Here the task is to tune the pressure until the lattice parameter b of TiV3O8 (P2/m) is 2.824 Å, within 0.002 Å. The runs are done with PBEsol in GPAW 26.7.0. Keep in mind that runs exist for 0, 5, 10 and 15 GPa only.

We start at 0 GPa and get 2.851 Å. We move to 10 GPa, since the value so far is too high and pressure usually shortens the lattice parameters. This run gives 2.823 Å. The result is within the tolerance, and the search is finished after two runs.